## Selecting among films that contain titanium by surface energy

Among 13 films that contain titanium, one with a surface energy of 2.368 J/m², to within 0.070 J/m², is sought. Each candidate is calculated in turn with LDA in Quantum ESPRESSO 7.5.

Earlier calculations give the mean nearest-neighbour distance for every candidate, as listed below.

```json
[
  {"candidate": "ZrTi4N5(110)", "crystal structure": "I4/mmm", "film": "6.4 Å", "mean nearest-neighbour distance (Å)": 2.037},
  {"candidate": "Hf2Ti7(010)", "crystal structure": "Amm2", "film": "20.4 Å", "mean nearest-neighbour distance (Å)": 2.652},
  {"candidate": "Sr2HfTiO6(100)", "crystal structure": "I4/m", "film": "11.1 Å", "mean nearest-neighbour distance (Å)": 2.026},
  {"candidate": "Ti3O5(001)", "crystal structure": "Cmcm", "film": "4.9 Å", "mean nearest-neighbour distance (Å)": 1.839},
  {"candidate": "TiSi(001)", "crystal structure": "Pnma", "film": "7.4 Å", "mean nearest-neighbour distance (Å)": 2.419},
  {"candidate": "Ti2O3(0001)", "crystal structure": "R-3c", "film": "11.5 Å", "mean nearest-neighbour distance (Å)": 1.926},
  {"candidate": "TiMo(010)", "crystal structure": "Cmme", "film": "6.8 Å", "mean nearest-neighbour distance (Å)": 2.572},
  {"candidate": "TiClF(11-20)", "crystal structure": "P6_3/mmc", "film": "8.1 Å", "mean nearest-neighbour distance (Å)": 2.130},
  {"candidate": "TiMoN2(11-20)", "crystal structure": "P-6m2", "film": "8.6 Å", "mean nearest-neighbour distance (Å)": 2.030},
  {"candidate": "TiO2(100)", "crystal structure": "C2/m", "film": "17.3 Å", "mean nearest-neighbour distance (Å)": 1.833},
  {"candidate": "SrTiO3(100)", "crystal structure": "I4/mcm", "film": "10.9 Å", "mean nearest-neighbour distance (Å)": 1.970},
  {"candidate": "HfTiN2(110)", "crystal structure": "P4/mmm", "film": "6.5 Å", "mean nearest-neighbour distance (Å)": 2.100},
  {"candidate": "HfTiO4(100)", "crystal structure": "P-42_1m", "film": "4.7 Å", "mean nearest-neighbour distance (Å)": 1.838}
]
```

For films that contain titanium, earlier results link the mean nearest-neighbour distance to the surface energy: where the mean nearest-neighbour distance is larger, the surface energy is mostly higher. The choice of candidates follows this. For HfTiO4(100), the first candidate, the surface energy comes out as 1.274 J/m². The result falls short of the target. TiClF(11-20), whose mean nearest-neighbour distance is larger at 2.130 Å, follows and gives 0.218 J/m². Against expectation, TiClF(11-20) gives a value further from the target. The mean nearest-neighbour distance is not the whole story, and further candidates follow. With the value too low, the next candidate is Hf2Ti7(010), with a larger mean nearest-neighbour distance (2.652 Å). It yields 2.346 J/m². This crystal meets the target of 2.368 J/m², so the search stops here.